Determination of the share of Ir replaced by Ag at which ScIr (CsCl type) attains a specified lattice parameter a

Calculations with PBEsol, carried out in VASP, were used to determine the share of Ir replaced by Ag at which the lattice parameter a of ScIr (CsCl type) equals 3.25 Å within 0.01 Å. The search is restricted to the computed settings, namely 0, 33.3, 66.7 and 100 %.

The run at 100 %, the first of the series, gives 3.38 Å.
A value that is too high at the outermost setting leaves only one direction open. This was the outcome of the first run, and the search continued with 33.3 %, which gave 3.25 Å.
As the result falls within the tolerance, the search is complete.